Goal: find the biaxial strain in the (001) plane at which the volume per atom of VCoSi (Amm2) reaches 11.77 Å³, within 0.04 Å³. Calculations with PET-MAD-S 1.6 in UPET 0.3.1. Only -1.5, 0, +1.5 and +3 % are open for calculation.

At 0 % the result is 11.51 Å³. Current result: too low. Because stretching a crystal usually gives it more volume, +3 % is the setting to try next. The run gives 12.00 Å³. Drawing a line through the last two results gives about +1.6 %. At +1.5 % the result is 11.76 Å³. The target is met within tolerance after three runs. No further runs.